## Which of the crystals of four elements has the wanted formation energy

Target: a formation energy of -0.25 eV/atom, within 0.02 eV/atom. Candidates: 9 crystals of four elements. Each is calculated in turn with WC in GPAW. Candidates with their known mean atomic mass:

| candidate | mean atomic mass (u) |
|---|---|
| Al3GaAs2N2 (P-4m2) | 41.07 |
| InCu2BSe4 (I-4) | 71.08 |
| Al3GaSb2As2 (P-4m2) | 68.00 |
| Mg2Zn2SeS3 (Amm2) | 44.32 |
| TlCu2BSe4 (I-4) | 82.27 |
| GaCu2BSe4 (I-4) | 65.44 |
| AlCu2BSe4 (I-4) | 60.10 |
| IrPbAsP (P3m1) | 126.33 |
| MgZnCdTe3 (P3m1) | 97.48 |

Earlier results for crystals of four elements suggest that a higher mean atomic mass usually comes with a higher formation energy. The search uses this. First: TlCu2BSe4. Result: -0.14 eV/atom. Too high. Next comes InCu2BSe4, with a lower mean atomic mass of 71.08 u. Result: -0.25 eV/atom. A match. Search finished after two runs.